Choice of the thickness of a film with (101) faces for a prescribed band gap of ZnGa2S4 (I-42m)

We determine the thickness of a film with (101) faces at which the band gap of ZnGa2S4 (I-42m) reaches 2.428 eV within 0.010 eV, using r2SCAN calculations in VASP. Calculations are available only at the following settings: 4.7, 9.3, 14 and 18.6 Å.

At 18.6 Å, the initial calculation yields 2.350 eV. An extreme setting was tried first. Its result was too low, which leaves only the settings on one side of it. Of these, 9.3 Å is run next and gives 2.538 eV. The results at 9.3 Å and 18.6 Å bracket the target. A run at 14 Å, between them, yields 2.424 eV. The target of 2.428 eV is thus reached within tolerance after three runs.